Goal: among 15 crystals of space group Fm-3m, find one with a formation energy of -0.874 eV/atom within 0.090 eV/atom. Each candidate is calculated in turn with PET-MAD-S 1.6 using UPET.

Each candidate's mean nearest-neighbour distance, known from earlier calculations, is shown in the table.

| candidate | mean nearest-neighbour distance (Å) |
|---|---|
| K6I3N | 3.0286 |
| K6NCl3 | 2.9085 |
| AlPt7 | 2.7733 |
| Cs2PtI6 | 3.0080 |
| Cs2NaLaCl6 | 2.9602 |
| K2TiCl6 | 2.5951 |
| SnF3 | 2.0321 |
| In3Bi | 3.3154 |
| K6CdCl8 | 2.9068 |
| ScInAg2F6 | 2.2489 |
| Cs2AgAsCl6 | 2.7686 |
| Cs2PbClF6 | 2.4150 |
| Cs2SnBr6 | 2.9030 |
| Rb2PbClF6 | 2.3983 |
| K2PbClF6 | 2.3873 |

The choice is guided by earlier results for crystals of space group Fm-3m: where the mean nearest-neighbour distance is larger, the formation energy is mostly higher too. A first calculation, for ScInAg2F6, returns -2.365 eV/atom. Below target, so the search moves to a larger mean nearest-neighbour distance: Cs2SnBr6 at 2.9030 Å gives -1.576 eV/atom. With the value too low, In3Bi is tried next for its larger mean nearest-neighbour distance of 3.3154 Å. Result: 0.049 eV/atom. From the last two results, a straight line points to a mean nearest-neighbour distance near 3.0812 Å. Running K6I3N, at 3.0286 Å, gives -0.928 eV/atom. This is the crystal that was looked for. It meets -0.874 eV/atom, and the search needed four runs.